# Choice of the biaxial strain in the (001) plane for a given in-plane stress of Ge3Sn2Te3Se2 (Cm)

We search for the biaxial strain in the (001) plane that brings the in-plane stress of Ge3Sn2Te3Se2 (Cm) to 1.29 GPa ± 0.20 GPa. All runs use PBEsol in VASP 6.6.1. The available settings are -3, -1.5, +1.5 and +3 %. No other settings can be run.

The first run, at +3 %, gives 2.27 GPa. The value so far is too high. Since more stretching needs more tensile stress, the next setting is −1.5 %. It gives −1.34 GPa.

A linear estimate from the last two runs puts the target near +1.8 %. We run at +1.5 %, the closest setting, and get 1.23 GPa. The result meets the target of 1.29 GPa within the tolerance. The search ends after three runs.